Task: find which of 15 films with (10-11) faces had a band gap of 2.87 eV, within 0.20 eV. The band gap was calculated with PBEsol in VASP, one candidate at a time.

Values of mean nearest-neighbour distance from earlier calculations, one per candidate:

| candidate | crystal structure | film | mean nearest-neighbour distance (Å) |
|---|---|---|---|
| AlGaO3(10-11) | R-3 | 8.1 Å | 1.808 |
| Hf3Sb2S3(10-11) | P-62m | 10.0 Å | 2.575 |
| Ti2O3(10-11) | R-3c | 6.3 Å | 1.892 |
| Te(10-11) | – | 15 Å, Te at the surface | 2.821 |
| Sc2O3(10-11) | R-3c | 6.6 Å | 2.027 |
| BeF2(10-11) | P6_222 | 6.6 Å | 1.510 |
| LuInO3(10-11) | R-3 | 9.2 Å | 2.099 |
| Al2O3(10-11) | R-3c | 7.9 Å | 1.777 |
| La2O3(10-11) | P-3m1 | 8.9 Å | 2.274 |
| Ga2O3(10-11) | R-3c | 6.2 Å | 1.881 |
| EuCd2Sb2(10-11) | – | 7 Å, Eu at the surface | 2.942 |
| FeNi(10-11) | R-3m | 8.5 Å | 2.418 |
| BaCd2Sb2(10-11) | P-3m1 | 7.3 Å | 2.920 |
| AlCu4(10-11) | R-3m | 6.8 Å | 2.455 |
| Ca2P(10-11) | R-3m | 7.1 Å | 2.745 |

For films with (10-11) faces, earlier results showed mean nearest-neighbour distance and band gap moving in opposite directions: where the mean nearest-neighbour distance was larger, the band gap was mostly smaller. The candidates were chosen accordingly.

The search began with AlCu4(10-11). Result: 0.00 eV.

Since the value was too low, the next candidate needed a smaller mean nearest-neighbour distance. AlGaO3(10-11), at 1.808 Å, was run and gave 2.76 eV.

Its result lay within the tolerance, so this was the crystal looked for. The search ended after two runs.